Tuning the mean nearest-neighbour distance of SiC (P6_3mc) by means of the strain along [0001] under uniaxial stress

The aim here is to find the strain along [0001] under uniaxial stress at which SiC (P6_3mc) has a mean nearest-neighbour distance of 1.872 Å, within 0.002 Å, using PET-OMAD-S calculations in UPET. The permitted settings are fixed at -4.5, -3, -1.5 and 0 %, and no other values can be requested.

A first calculation at 0 % returns 1.886 Å. At this point the result is too high. It is known that stretching a crystal usually moves its atoms apart, so the search moves to -3 %, obtaining 1.854 Å.

Drawing a straight line through the two most recent points suggests about -1.3 %. The closest setting that can be used is -1.5 %, yielding 1.871 Å. As this falls within the tolerance, the search is complete after three runs.